The task is to find, among 12 crystals that contain gold, a crystal with a Fermi velocity of 13.024 ×10⁵ m/s, to within 0.300 ×10⁵ m/s, calculating one candidate at a time with PBE+D3(BJ) in Quantum ESPRESSO 7.5.

To guide the choice, this is the mean atomic mass of every candidate, already known:

\begin{tabular}{lrr}
\hline
candidate & structure & mean atomic mass (u) \\
\hline
CdAu & NiAs type & 154.7 \\
AuBi2 & fluorite & 205.0 \\
In2Au & antifluorite & 142.2 \\
Al2Au & antifluorite & 83.6 \\
AuSn & NiAs type & 157.8 \\
AuO2 & fluorite & 76.3 \\
AlAuBrN & R3m & 79.5 \\
AuHg & NiAs type & 198.8 \\
AlAuO2 & P4/mmm & 64.0 \\
AuBiPF & P3m1 & 114.0 \\
GaAuSeS & Cm & 94.4 \\
AuSbSe2 & P4mm & 119.2 \\
\hline
\end{tabular}

We lean on earlier results for crystals that contain gold here, which show that those with a higher mean atomic mass mostly also have a higher Fermi velocity.

First up is AuBiPF, which gives 5.314 ×10⁵ m/s.

Since that is too low, AuHg, with a higher mean atomic mass of 198.8 u, is next. Result: 11.575 ×10⁵ m/s.

The value is too low. The next choice is therefore AuBi2, which has a higher mean atomic mass of 205.0 u, and its result is 12.909 ×10⁵ m/s.

This is the one we wanted, and the search ends after three runs.